We want the biaxial strain in the (001) plane that brings the maximum atomic spin moment of Hf2TiWO8 (Pm) to 0.34 μB, to within 0.01 μB. Calculations with PW91 in GPAW are used to find it. The geometries used here come from an earlier relaxation with PBEsol. Only the settings -2.4, -1.6, -0.8 and 0 % can be used for runs.

At −1.6 %, the first calculation gives 0.24 μB. The result lies below the target. A second run at 0 % is needed to find the direction, and it gives 0.34 μB. Since this is close enough to 0.34 μB, within the tolerance, no further runs are needed. The search took two runs in total.